Screening crystals that contain nitrogen by bulk modulus

I look for a bulk modulus of 68.76 GPa, within 8.00 GPa, among 14 crystals that contain nitrogen. The calculations are done with PET-OMat-S in UPET, one crystal at a time. I start from the volume per atom of the candidates, which is known from earlier calculations:

\begin{tabular}{lrr}
\hline
candidate & structure & volume per atom (Å³) \\
\hline
Ti4TaN5 & P-6m2 & 10.09 \\
TiNb7N8 & P2/m & 10.90 \\
Ta2MoCN2 & P-6m2 & 10.85 \\
ScAl2InN4 & R-3m & 10.34 \\
Sr3Mg3N4 & P2/m & 18.66 \\
CrW3CN3 & P3m1 & 9.91 \\
Zr3Sn3N8 & R3 & 15.89 \\
VMo2N3 & P-6 & 10.31 \\
LaSc2N3 & P-3m1 & 13.67 \\
ScAl3Ga2N6 & C2/m & 9.41 \\
AlGa2BN4 & R3m & 10.02 \\
Ta3V3N4 & P4mm & 11.14 \\
YScN2 & I4\_1/amd & 13.18 \\
ScAl2Ga2N5 & C2/m & 9.62 \\
\hline
\end{tabular}

Earlier results tell me that, for crystals that contain nitrogen, the bulk modulus mostly goes down when the volume per atom goes up. This guides which candidate I try next.

For Ta3V3N4, the first candidate, I find 292.26 GPa. The result is too high. The next candidate should have a larger volume per atom, so I take Sr3Mg3N4, with 18.66 Å³, and obtain 66.43 GPa. That meets the target 68.76 GPa within the tolerance, so the search ends with this crystal.